Which share of B replaced by In brings the lattice parameter a of BAs (zinc blende) to 5.82 Å? We accept anything within 0.07 Å. To find out, we run SevenNet-0 in SevenNet. There are runs at 0, 25, 75 and 100 %. Those are the only settings we can use.

The first run is at 25 %. It gives 5.13 Å. We are below the target. To learn which way to move, we run at 100 %. The result is 6.19 Å.

Draw a straight line through the last two runs. It hits the target at about 74 %. The nearest setting we can use is 75 %, and it gives 5.85 Å. That is close enough to the target. The search took three runs.

Here are all the runs from above, in the order they were made.

```
share replaced (%)  a (Å)
25                   5.13
100                  6.19
75                   5.85
```